Using PBE+D3(BJ) in CP2K, we will search for the biaxial strain in the (100) plane at which the volume per atom of Sb2Se3 (Pnma) comes to 27.10 Å³, allowing a deviation of 0.03 Å³. You cannot pick any value you like here. Runs are possible at 0, +0.75, +1.5 and +2.25 %, and at no other settings.

As a first run, we take 0 %. This gives 26.88 Å³. So far the value is too low. Since stretching a crystal usually gives it more volume, the next setting should lie on the side this points to, so we try +1.5 %. It gives 27.31 Å³. A straight line through the last two runs reaches the target at about +0.77 %. The nearest available setting is +0.75 %, which gives 27.09 Å³. We are now within the tolerance, which ends the search after three runs.